# Adjustment of the Debye temperature of NiSi2 (fluorite) by variation of pressure

At which pressure does NiSi2 (fluorite) attain a Debye temperature of 483 K, within 2 K? The question was addressed by a series of PBEsol calculations in VASP. Of all conceivable settings, runs are possible only at 0, 4, 8, 12 and 16 GPa.

The search was started at 12 GPa, where a value of 491 K was obtained. Being above the target, this value calls for a second run to show which way to go. At 4 GPa, 475 K was obtained.

From a straight line through the last two points, the target is expected at approximately 8.0 GPa, so the nearest available setting, 8 GPa, was used next, giving 483 K. This is within the tolerance of the target, and the search was ended after three runs.